### Screening of crystals of space group Cm for a target minimum direct gap

Among 12 crystals of space group Cm, a crystal with a minimum direct gap of 1.280 eV, within 0.100 eV, is sought. Candidates are calculated one after the other with PBE+D3(BJ) in VASP 6.6.1. Known values of the mean atomic mass are available for every candidate, as listed here.

| candidate | mean atomic mass (u) |
|---|---|
| AlB2N3 | 15 |
| Al4As3P | 45 |
| Bi4TeSe4O | 130 |
| WMo2Se6 | 94 |
| MgPbBr2Cl2 | 77 |
| BiSb3Te3Se3 | 119 |
| GeSn2Se4S2 | 77 |
| GaB5P2N4 | 20 |
| MgCdBr2Cl2 | 61 |
| Sb2AsPS6 | 54 |
| Al2SeS | 41 |
| NbReSe2S2 | 84 |

Among crystals of space group Cm, a higher mean atomic mass has mostly been found together with a smaller minimum direct gap in earlier results. The choice of the next candidate is guided by this. A first calculation was made for MgPbBr2Cl2, giving 3.694 eV. The last result lies above the target, which points to a crystal with a higher mean atomic mass. Bi4TeSe4O, at 130 u, produces 0.323 eV. According to a straight line through the last two results, a mean atomic mass of about 115 u is needed. The nearest remaining candidate, BiSb3Te3Se3 (119 u), gave 0.167 eV. The result for BiSb3Te3Se3 moved away from the target, against the rule of thumb, so the mean atomic mass is evidently not all that counts. The search was continued. Since the result was too low, NbReSe2S2 was chosen next for its lower mean atomic mass of 84 u. A value of 1.246 eV was obtained. The result matches the target, 1.280 eV, and this crystal is accepted. The search is completed after four runs.